## Finding the biaxial strain in the (11-20) plane at which Si2Ge3Sn3 (P3m1) attains a chosen in-plane stress

The aim here is to find at which biaxial strain in the (11-20) plane the in-plane stress of Si2Ge3Sn3 (P3m1) comes to 0.7 GPa, within 0.1 GPa. I answer this with SevenNet-0 calculations in SevenNet 0.13.0. Calculations can be carried out only at the following settings: -1, -0.5, +0.5 and +1 %.

The first run, at +0.5 %, gave 0.3 GPa. The value obtained so far was too low. Since more stretching needs more tensile stress, I chose +1 % as the next setting, which gave 0.7 GPa. This is close enough to 0.7 GPa to fall within the tolerance, so no further runs were needed.